Picking one of the crystals of space group Cm that contain tin by its density

We have 12 crystals of space group Cm that contain tin. We want one with a density of 4.1 g/cm³, give or take 0.1 g/cm³. Each candidate is calculated separately with PBEsol in the unnamed plane-wave code.

Each candidate comes with a known mean atomic mass. The table shows these values.

| candidate | mean atomic mass (u) |
|---|---|
| SiSnC8 | 24.3 |
| Sc2SiSnO7 | 31.7 |
| CdCu2SnTeS3 | 72.7 |
| Ge4Sn2Te3Se3 | 95.6 |
| ZnCu2SnSe3S | 72.5 |
| Ge3SnTe2Se2 | 93.7 |
| Si3Ge4Sn2C | 62.4 |
| Si5Sn3 | 62.1 |
| Si5Sn2C5 | 36.5 |
| Si9GeSnC | 38.0 |
| SiGe7Sn2 | 77.4 |
| CaCu2SnSe3S | 69.4 |

Earlier results give us a hint for crystals of space group Cm that contain tin. Those with a higher mean atomic mass mostly have a higher density as well. We let this guide the choice.

1. The first candidate is ZnCu2SnSe3S. Its density comes out at 5.5 g/cm³.
2. Too high. We move to Si9GeSnC, whose mean atomic mass is lower at 38.0 u. That gives 3.3 g/cm³.
3. The result is too low, so the next mean atomic mass should be higher. Si5Sn3 has 62.1 u. It gives 4.1 g/cm³.

That is close enough to the target. This crystal is the one, and it took three runs to find.